### Looking through crystals of space group I4/mmm for the right minimum optical phonon frequency

The question was which of 11 crystals of space group I4/mmm has a minimum optical phonon frequency of 81.9 cm⁻¹, within 5.0 cm⁻¹. I calculated the minimum optical phonon frequency one candidate at a time with PET-OMAD-S in UPET 0.3.1.

I have listed the volume per atom for every candidate below, as known from earlier calculations.

| candidate | volume per atom (Å³) |
|---|---|
| MgC2 | 12.027 |
| YSc4N5 | 11.837 |
| LaCo2Si2 | 15.534 |
| Ta2PtRu | 15.678 |
| MgSn2SeS2 | 22.774 |
| SrZn2Ag2 | 20.818 |
| ScCo2Si2 | 13.234 |
| NbNi3 | 11.911 |
| SrRh2P2 | 17.907 |
| YCo2Si2 | 14.191 |
| LaCd4 | 24.898 |

For crystals of space group I4/mmm, previous results suggest that the volume per atom and the minimum optical phonon frequency mostly move in opposite directions. Candidates with a larger volume per atom should therefore have a lower minimum optical phonon frequency, and I chose on that basis.

1. Starting with MgSn2SeS2, I got a minimum optical phonon frequency of 27.6 cm⁻¹.
2. Since the result was too low, I moved to a crystal with a smaller volume per atom, SrRh2P2 (17.907 Å³), and got 93.4 cm⁻¹.
3. With the result too high, SrZn2Ag2 came next because of its larger volume per atom (20.818 Å³). It gave 53.8 cm⁻¹.

Unfortunately, the search ended without finding it. What the results and the search rule point to is a volume per atom between 17.907 Å³ and 20.818 Å³, and there is no untested candidate left in that range. The closest value was that of SrRh2P2, at 93.4 cm⁻¹.